Screening crystals that contain zirconium for a given minimum direct gap

Among 12 crystals that contain zirconium, we look for a minimum direct gap of 1.957 eV, within 0.080 eV. The minimum direct gap of each candidate is calculated in turn, with r2SCAN in VASP 6.6.1.

For each candidate, the volume per atom is known from previous calculations. We list these values first.

| candidate | structure | volume per atom (Å³) |
|---|---|---|
| ZrTi2Pb3O9 | Cm | 13.4 |
| Sc2Zr2O7 | Fd-3m | 12.1 |
| ZrHf2Pb3O9 | Cmmm | 14.1 |
| ZrHf3O8 | Pm-3m | 10.7 |
| ZrHfSi2O8 | Pm | 10.7 |
| ZrGe2SnO6 | P4/mmm | 13.4 |
| MgZrAlIr | F-43m | 16.5 |
| ZrHfTiPb3O9 | P3m1 | 13.8 |
| KZr2BiO6 | P4/mmm | 14.1 |
| Zr2SnPbO6 | Pmm2 | 14.5 |
| ZrHf2SiO8 | Cmm2 | 11.3 |
| Ca2ZrPbO6 | Fm-3m | 14.3 |

Earlier results for crystals that contain zirconium suggest a trend: a larger volume per atom usually comes with a smaller minimum direct gap. The choice of candidates follows this trend.

Our first calculation is for Ca2ZrPbO6, with a result of 3.530 eV.

Too high. We therefore choose MgZrAlIr, with a larger volume per atom of 16.5 Å³, and obtain 1.705 eV.

That is too low, so we turn to a crystal with a smaller volume per atom: Zr2SnPbO6, with 14.5 Å³. It gives 2.017 eV.

That is within the tolerance, so this crystal is the one we wanted.